The aim is to find the biaxial strain in the (001) plane at which the density of states near the Fermi level of Ca2CrO4 (I4/mmm) reaches 0.40 states/eV per atom, within 0.01 states/eV per atom. Calculations with PBEsol in SIESTA answer this. Each crystal structure had first been relaxed using PBE. Each calculation must use one of the settings -1.5, 0, +1.5 and +3 %. Settings outside this list are not available.

At -1.5 %, the result is 0.30 states/eV per atom.

The first run was made at an extreme setting. Its result was too low. This left only the settings on one side as candidates. The next choice was 0 %, which gave 0.34 states/eV per atom.

The last step went the right way but not far enough. The next run is at +1.5 %, further on. It gives 0.40 states/eV per atom.

This result lies within the tolerance, so the search ends here.

All runs are collected in the following table. They appear in the order in which they were carried out.

\begin{tabular}{lr}
\hline
strain (\%) & DOS within 0.2 eV of the Fermi level (states/eV per atom) \\
\hline
-1.5 & 0.30 \\
0 & 0.34 \\
1.5 & 0.40 \\
\hline
\end{tabular}